Among 11 tin-doped crystals, we look for one with a maximum gap near the Fermi level of 0.44 eV, within 0.03 eV. The maximum gap near the Fermi level is calculated for one candidate at a time with PBEsol in GPAW. For each of the candidates, the distance to the site's neighbours is known from previous calculations:

```
candidate   crystal structure                                                               defect  mean distance to neighbours (Å)
RbVF3        cubic perovskite                                           Sn-doped, cell of 40 atoms                           2.2413
RbKTiCl6                F-43m                                           Sn-doped, cell of 36 atoms                           2.4395
Al2InAsP2                P3m1                                           Sn-doped, cell of 24 atoms                           2.5533
Al5InAs6                   Cm                                           Sn-doped, cell of 24 atoms                           2.6519
AlGa4As5                  I-4                                           Sn-doped, cell of 40 atoms                           2.6233
AlIn3As2P2               Cmm2                                           Sn-doped, cell of 32 atoms                           2.6883
Al5As3P2                  R3m                                           Sn-doped, cell of 30 atoms                           2.5992
AlGaAg2Se4                I-4                                           Sn-doped, cell of 32 atoms                           2.6787
Al4AsP3                 I-42m  Sn-doped, −0.5% biaxial strain in the (001) plane, cell of 32 atoms                           2.6073
LiGa2CuSe4                I-4                                           Sn-doped, cell of 32 atoms                           2.6907
BP                       Imm2  Sn-doped, −1.2% biaxial strain in the (110) plane, cell of 32 atoms                           2.1652
```

The choice of candidates is guided by what earlier results show for tin-doped crystals: a larger distance to the site's neighbours usually comes with a smaller maximum gap near the Fermi level.

1. The calculation for Sn-doped RbKTiCl6, the first candidate, gives 2.12 eV.
2. The last result lies above the target, which calls for a larger distance to the site's neighbours. The candidate Sn-doped LiGa2CuSe4, at 2.6907 Å, yields 0.43 eV.

The value now falls within the accepted range around the target, so this is the crystal the search was after.